# Finding the biaxial strain in the (001) plane at which MgAl3 (Cmmm) reaches a given volume per atom

In this exercise we look for the biaxial strain in the (001) plane at which MgAl3 (Cmmm) has a volume per atom of 18.08 Å³, within 0.05 Å³. The calculations are done with MACE-MPA-0 in MACE. Only the settings -3, -1.5, 0, +1.5 and +3 % are open to calculation, so the search proceeds over this list alone.

The first run, at −3 %, gives 17.47 Å³. At this stage the value is too low. It is known that stretching a crystal usually gives it more volume, and so the setting −1.5 % should bring the value closer to the target. The run gives 17.62 Å³. From a linear estimate through the last two runs, the target should lie near +3.1 %. The closest setting on offer is +3 %, which gives 18.42 Å³. A linear estimate from the last two points puts the target at roughly +1.1 %, so the next run is at +1.5 %, the nearest setting we can use. It yields 18.10 Å³. This falls within the tolerance, and with it the search ends after four runs in all.